Zr2HfTiO8 (I-42m): adjusting biaxial strain in the (001) plane to reach a required minimum direct gap

We seek the biaxial strain in the (001) plane for which the calculated minimum direct gap of Zr2HfTiO8 (I-42m) equals 5.276 eV within 0.010 eV. All runs use G0W0@PBE in VASP. The structures used here come from an earlier relaxation with r2SCAN. Only the settings 0, +0.75, +1.5 and +2.25 % can be computed.

Starting at 0 %, the calculation gives 5.461 eV.

An extreme setting was used first, and the value it produced is above the target. Because no setting lies further out, the search proceeds inward to +1.5 %, which gives 5.277 eV.

This is within the tolerance, so the search ends.